Adjustment of biaxial strain in the (0001) plane to reach a target strain normal to the plane in CuH (wurtzite)

The search concerns CuH (wurtzite) and asks which biaxial strain in the (0001) plane brings its strain normal to the plane to 3.04 %, within 0.30 %. The answer is obtained from LDA calculations in VASP 6.6.1. Calculations are available only at -2.4, -1.2, +1.2 and +2.4 %.

Initially, a run is made at +2.4 %. It returns -3.04 %.

The value obtained so far is too low. Since a crystal that is stretched in a plane usually gets thinner across it, the next setting is -1.2 %, which gives 1.51 %.

A straight line through the last two runs reaches the target at about -2.4 %. The nearest available setting lies at -2.4 %, where the result is 3.03 %.

The value is thus close enough to the target of 3.04 %, and the search concludes.